**Adjustment of biaxial strain in the (100) plane for a prescribed volume per atom of WMoTe2S2 (Cm)**

For WMoTe2S2 (Cm), the biaxial strain in the (100) plane is to be found at which the volume per atom equals 22.446 Å³ to within 0.030 Å³. The question is answered by calculations with rev-vdW-DF2, using CP2K. No settings other than -0.75, 0, +0.75 and +1.5 % were considered in the calculations.

The first run, at 0 %, gives 22.671 Å³. The next run used -0.75 %, which gave 22.461 Å³. This setting was chosen on the side indicated by physics, since stretching a crystal usually gives it more volume and the preceding value was too high. The deviation from the target is within the tolerance. The search was therefore closed.